### Screening crystals of space group P2_13 for a target maximum instantaneous d-shell moment

Calculations with PBEsol+DMFT in w2dynamics 1.1.5 on the bands of Quantum ESPRESSO 7.5, one candidate at a time, look for a maximum instantaneous d-shell moment of 1.906 μB within 0.030 μB among 9 crystals of space group P2_13. The structures used had been relaxed with r2SCAN. DMFT describes the paramagnet at 600 K. From previous calculations, the candidates have the following maximum lasting d-shell moments:

| candidate | max. lasting moment of a d shell (μB) |
|---|---|
| RhSn | 0.0 |
| VGe | 0.2 |
| LaRhSi | 0.0 |
| AlNi | 0.0 |
| CoGe | 0.1 |
| MoGe | 0.2 |
| AlCo | 0.2 |
| FeGe | 0.9 |
| FeSi | 0.3 |

In earlier results for crystals of space group P2_13, maximum lasting d-shell moments and maximum instantaneous d-shell moments mostly rise together: a larger maximum lasting d-shell moment usually means a larger maximum instantaneous d-shell moment. This guides the choice.

For AlCo, the first candidate, maximum instantaneous d-shell moment is 1.351 μB. Since the result falls short, the next pick has a larger maximum lasting d-shell moment: FeGe at 0.9 μB, yielding 1.895 μB. This crystal is the one looked for, and the search ends here.